The goal is to find the biaxial strain in the (11-20) plane at which the minimum direct gap of ScAlCu2O4 (P-6m2) comes to 2.01 eV, give or take 0.01 eV. The tool for this is PBEsol, run in Quantum ESPRESSO. The calculations could be run only at -1.5, 0, +1.5 and +3 %.

The search begins at +3 %, which gives 1.96 eV. The first run sat at one end of the range of settings, and its result came out too low. That leaves settings on one side only. The next run, at 0 %, gives 2.07 eV. Drawing a straight line through the last two results points to about +1.6 %. The closest setting we can use is +1.5 %. It gives 2.01 eV. The value falls within the tolerance. With three runs, the search is complete.